# Finding the strain along [11-20] under uniaxial stress that gives LaH2F (P6/mmm) a chosen density

Suppose we need the density of LaH2F (P6/mmm) to be 3.88 g/cm³, within 0.01 g/cm³. We find the strain along [11-20] under uniaxial stress that achieves this by calculating with PET-OMAD-S in UPET at one setting after another. The available settings are -2, -1, 0, +1 and +2 %. Any answer therefore has to be one of these values.

At −2 %, the starting point, the calculation yields 3.92 g/cm³. The result so far is too high. Since stretching a crystal usually lowers its density, the next setting should lie on the side that corrects this, so we ran −1 %, which gave 3.90 g/cm³.

The last two runs define a straight line, and it meets the target at about 0.0 %. Since 0 % is the nearest setting we can use, we run there and find 3.88 g/cm³. This meets the target within the tolerance, and the search stops here. All together, three runs were made.